# Which of the crystals that contain scandium has the wanted volume per atom

Which of these 9 crystals that contain scandium has a volume per atom of 22.587 Å³, within 0.500 Å³? The volume per atom is calculated with PBEsol in the unnamed code, one candidate at a time. To guide the choice, the mean atomic mass is known for all candidates:

<table>
<tr><th>candidate</th><th>structure</th><th>mean atomic mass (u)</th></tr>
<tr><td>La3ScTi2O9</td><td>P4/mmm</td><td>46.76</td></tr>
<tr><td>Sc2GaAg</td><td>P4/mmm</td><td>66.88</td></tr>
<tr><td>LuScGa6N8</td><td>C2/m</td><td>46.89</td></tr>
<tr><td>ScTiAl2O6</td><td>R3</td><td>24.28</td></tr>
<tr><td>Sc4AlRu3</td><td>Im-3m</td><td>63.75</td></tr>
<tr><td>ScHfSn</td><td>P4/nmm</td><td>114.05</td></tr>
<tr><td>Sc2GaB3Sb6</td><td>P3m1</td><td>76.89</td></tr>
<tr><td>ScAlInN3</td><td>P-3m1</td><td>38.13</td></tr>
<tr><td>Sc2AlN3</td><td>C2/c</td><td>26.49</td></tr>
</table>

The choice here is guided by earlier results for crystals that contain scandium, where a higher mean atomic mass has mostly come with a larger volume per atom.

The search starts with La3ScTi2O9, which gives 12.285 Å³. Since the result is below the target, a crystal with a higher mean atomic mass comes next. ScHfSn, at 114.05 u, gives 22.613 Å³. This is the crystal that was being looked for, so the search ends here.